We searched for the biaxial strain in the (0001) plane at which Si6Ge7Sn (R3) had a volume per atom of 23.61 Å³, allowing a deviation of 0.04 Å³. All runs used GFN1-xTB in tblite. We could only run calculations at -0.8, 0, +0.8 and +1.6 %, so we limited the search to these settings.

We started at -0.8 % and got 23.39 Å³.

We were too low at this stage. Since stretching a crystal usually gives it more volume, we moved to +0.8 %, on the side that should correct this. That run gave 23.89 Å³.

A linear estimate from the last two runs put the target near -0.10 %. We used 0 %, the closest setting we could take, and obtained 23.64 Å³.

This was within the tolerance, so the search stopped here.